Tuning the volume per atom of Na3Sb (P6_3/mmc) by strain along [1-100] under uniaxial stress

The search concerns Na3Sb (P6_3/mmc) and asks which strain along [1-100] under uniaxial stress brings its volume per atom to 29.188 Å³, within 0.020 Å³. The answer is obtained from r2SCAN calculations in VASP. Calculations are available only at 0, +1, +2 and +3 %.

A first calculation at 0 % yields 29.029 Å³. Stretching a crystal usually gives it more volume, as is known. As the value so far is too low, the search continues with +2 %, which produces 29.382 Å³. A straight line through the last two runs reaches the target at about +0.9 %. The nearest available setting lies at +1 %, where the result is 29.195 Å³. The result meets the target of 29.188 Å³ within the tolerance, so the search stops after three runs.